### Searching crystals that contain arsenic for a given bulk modulus

Which of these 14 crystals that contain arsenic has a bulk modulus of 166 GPa, within 5 GPa? Each candidate is calculated in turn, with MACE-MPA-0 in MACE 0.3.16. We start from known values. Earlier calculations give the following volume per atom for the candidates:

```
candidate          volume per atom (Å³)
Al3B2Sb4As (Imm2)                 23.72
Ga2In3AsP4 (R3m)                  24.98
Al2SbAs (Pmn2_1)                  26.31
Ga6Sb2AsP3 (Pm)                   24.02
GaIn4As4P (I-4m2)                 27.90
Al4SbAsP2 (Cm)                    23.21
Al3Ga2AsP4 (Imm2)                 21.27
Ca4BiAs (I4mm)                    30.75
Ga3In3As4N2 (Pm)                  21.43
AlSb3As2P2 (Pmm2)                 24.60
TiAs (rock salt)                  16.93
Ta3Nb2VAsP5 (Cm)                  15.45
TaNbAs4 (P2/c)                    18.16
Fe3Ni3AsP2 (Pm)                   11.44
```

For crystals that contain arsenic, a larger volume per atom mostly goes with a lower bulk modulus. We use this to pick the next candidate.

For Al3B2Sb4As, the first candidate, the calculation gives 65 GPa. Since the result is too low, the next candidate has a smaller volume per atom. This is Fe3Ni3AsP2, with 11.44 Å³. Its result: 164 GPa. This is the crystal that was sought.